## Search among crystals of space group F-43m for a prescribed maximum instantaneous d-shell moment

Target: a maximum instantaneous d-shell moment of 1.15 μB within 0.07 μB, among 13 crystals of space group F-43m. Each candidate was calculated individually with PBEsol+DMFT using w2dynamics 1.1.5 on the bands of Quantum ESPRESSO 7.5. Prior to these calculations, the crystal structures were relaxed with r2SCAN. DMFT describes the paramagnet at 600 K.

For each candidate, the maximum lasting d-shell moment is available from earlier calculations and is given in the following table.

```
candidate	max. lasting moment of a d shell (μB)
TiCu4Ag	0.305
Mn2AlCo	3.161
ZrInNi4	0.089
Fe2CoSi	2.432
LiHfAlPd	0.016
Fe2NiSn	2.524
LiScRhSb	0.025
LiCoIrSi	0.112
Li2AlRh	0.042
ZrNi4Cu	0.100
TiAlCoRu	0.040
Fe2CoSn	2.562
LiLuRhSb	0.000
```

For crystals of space group F-43m, earlier results indicate that the maximum instantaneous d-shell moment tends to be larger when the maximum lasting d-shell moment is larger. This was used to select the next candidate.

The search starts with Fe2CoSi, which gives 2.67 μB. The result is too high. The next candidate, TiCu4Ag, has a smaller maximum lasting d-shell moment (0.305 μB) and gives 1.71 μB. The value lies above the target. LiLuRhSb, whose maximum lasting d-shell moment is smaller at 0.000 μB, was calculated next and gives 1.13 μB. This crystal meets the criterion, and the search stops here.